The aim is to find the thickness of a film with (001) faces at which the mean nearest-neighbour distance of TiO2 (I4_1/amd) equals 1.9371 Å to within 0.0006 Å. Calculations were performed with PET-OMat-S in UPET 0.3.1. Within this data set, the setting takes the values 4.8, 9.6, 14.3 and 19.1 Å only.

The initial calculation at 9.6 Å yields 1.9472 Å. The result lies above the target. A second run at 14.3 Å, needed to establish the direction, gives 1.9482 Å.

Since the last step increased the deviation from the target, 4.8 Å, on the other side, was tried next. It yields 1.9373 Å. This is within the tolerance, and the search ends after three runs.

All runs are summarized in the table below, in the sequence in which they were carried out.

```
thickness (Å)  mean nearest-neighbour distance (Å)
9.6                                         1.9472
14.3                                        1.9482
4.8                                         1.9373
```